## Screening of films that contain silicon for a set ionisation energy

This search looks among 13 films that contain silicon for an ionisation energy of 9.95 eV, within 0.20 eV, calculating one candidate at a time with HSE06@PBE in GPAW. Relaxation of the structures had been done with PBE in advance.

Values of the band gap from earlier calculations are collected below for all candidates.

```
candidate        crystal structure              film  band gap (eV)
Si3Pb2C5(100)                   C2            15.0 Å           1.43
MgSiN2(010)                 Pna2_1            13.0 Å           4.24
Si3N4(0001)                 P6_3/m             7.3 Å           3.27
Mg2ZnSi3N6(010)                 Cm            13.8 Å           2.51
LiSiNO(100)                 Pca2_1             5.2 Å           4.75
ZnSiP2(110)                  I-42d            17.2 Å           1.62
Si2Ge(001)                    C2/c  16.2 Å, H-capped           1.17
GeSiC2(110)                  I-42d   7.9 Å, H-capped           3.19
Zr2SiSnO8(100)               I-4m2             3.4 Å           4.08
In2Si2O7(110)                 C2/m             5.2 Å           3.68
ZnSiO3(100)                   C2/m            17.8 Å           3.11
SiO2(0001)                  P3_121             7.3 Å           5.41
SiGe3(10-10)                P6_3mc   3.5 Å, H-capped           2.35
```

The choice is guided by earlier results for films that contain silicon: those with a larger band gap mostly have a higher ionisation energy.

GeSiC2(110) is the first candidate. Its ionisation energy is 5.42 eV. SiO2(0001) follows, as its band gap of 5.41 eV is larger and the last result was too low. The result is 9.83 eV. Here the result falls within the tolerance, identifying this crystal as the one looked for.